## ZnO (wurtzite): pressure required for a target density

Aim: find the pressure at which ZnO (wurtzite) has a density of 6.124 g/cm³, within 0.020 g/cm³. Calculations with PBEsol in VASP 6.6.1. Runs can be set up at 0, 4, 8 and 12 GPa. Intermediate settings are not possible.

At 0 GPa the first run gives 5.698 g/cm³. Current value: too low. Since pressure raises the density, the next setting is 8 GPa. Result: 5.986 g/cm³. From a linear estimate through the last two points, the target lies at about 11.8 GPa. The nearest setting available is 12 GPa, which gives 6.114 g/cm³. The target was 6.124 g/cm³, and this result is within tolerance. Done.